**Identification of a crystal with a specified mean nearest-neighbour distance among crystals that contain nickel**

A mean nearest-neighbour distance of 2.70 Å, within 0.02 Å, is the target of this search among 11 crystals that contain nickel. For each candidate, the mean nearest-neighbour distance is obtained from a separate PBE calculation in CP2K. Before the search, the mean atomic mass of each candidate is already available, as shown in the following table.

<table>
<tr><th>candidate</th><th>mean atomic mass (u)</th></tr>
<tr><td>TiNi2MoSi2 (Pmc2_1)</td><td>52.9</td></tr>
<tr><td>Ni2Mo (Immm)</td><td>71.1</td></tr>
<tr><td>NiS2 (Pa-3)</td><td>40.9</td></tr>
<tr><td>La2NiO4 (I4/mmm)</td><td>57.2</td></tr>
<tr><td>ZrTiNiSi3 (Amm2)</td><td>47.0</td></tr>
<tr><td>NiSi2 (I4/mmm)</td><td>38.3</td></tr>
<tr><td>TiCoNiSi2 (I-4m2)</td><td>44.3</td></tr>
<tr><td>TaNiSi2Ge2 (F222)</td><td>73.5</td></tr>
<tr><td>TiNi3Ir3W (Pmm2)</td><td>123.1</td></tr>
<tr><td>Al6Ni4CuPt (Pm)</td><td>54.6</td></tr>
<tr><td>Ni3PdSi4 (Pm)</td><td>49.4</td></tr>
</table>

In earlier results for crystals that contain nickel, the mean nearest-neighbour distance is mostly larger when the mean atomic mass is higher. The selection of candidates is based on this.

1. A first calculation is made for Ni2Mo, yielding 2.56 Å.
2. This result is below the target, so a crystal with a higher mean atomic mass is taken next: TaNiSi2Ge2, whose mean atomic mass is 73.5 u. It gives 2.70 Å.

The target is met by TaNiSi2Ge2, with a value of 2.70 Å. The search required two runs.